Adjusting share of Al replaced by Sc to set the formation energy of Al3GaO6 (R3)

The question was at which share of Al replaced by Sc the formation energy of Al3GaO6 (R3) reached -2.701 eV/atom, within 0.020 eV/atom. It was answered with PBE calculations in VASP. Runs were available for 0, 33.3, 66.7 and 100 %, and only for these.

A first run was made at 66.7 %. It gave -2.933 eV/atom. The first value fell short of the target, and a second run at 33.3 % was needed to find the direction. It gave -2.798 eV/atom.

From the last two runs, a linear estimate placed the target near 9 %. Since 0 % was the closest available setting, it was used, giving -2.712 eV/atom. This was within the tolerance, and the search ended after three runs.